This search goes through 12 crystals that contain gallium to find one whose band gap is 2.091 eV, within 0.200 eV. Candidates are run one at a time with mTASK in VASP. We did not relax the structures with the same method: that step was done with r2SCAN.

The table below lists the mean atomic mass of each candidate, which is already known.

```
candidate,structure,mean atomic mass (u)
VGa3O7,R3m,33.83
Al3Ga2Sb5,I-4m2,82.92
GaCu2AgSe4,I-42m,77.57
Ga3WMo2O12,C2/m,43.16
GaInO3,R32,46.51
Sc2GaIn2N5,R3m,45.93
Zn2GaAgSe4,I-42m,78.03
GaIn3P4,Pmm2,67.26
GaIn3As4,Pmm2,89.23
GaCuO2,R-3m,41.32
Ga3Sb2P,Imm2,80.61
GaAlN2,Cm,31.18
```

For crystals that contain gallium, earlier results suggest that the band gap is mostly smaller when the mean atomic mass is higher. The choice of candidates follows this trend.

1. First up is GaInO3, with a result of 3.331 eV.
2. Too high, so we choose a higher mean atomic mass. The next candidate is GaIn3P4 (67.26 u), which gives 2.010 eV.

Since this matches 2.091 eV within the tolerance, the search ends with this crystal.